**Finding the biaxial strain in the (0001) plane that gives Mn3Co4 (R-3m) a chosen density of states near the Fermi level**

Here the task is to find the biaxial strain in the (0001) plane that brings the density of states near the Fermi level of Mn3Co4 (R-3m) to 1.52 states/eV per atom, with a tolerance of 0.01 states/eV per atom. The runs are done with LDA in VASP. The runs I have available cover -3, -2, -1 and 0 % and nothing in between.

At 0 % I obtain 1.57 states/eV per atom.

My first run used a setting at one end of the range, and the value came out too high. That leaves settings on one side only, so I try -1 % next, which gives 1.52 states/eV per atom. That meets the target 1.52 states/eV per atom within the tolerance, and I stop.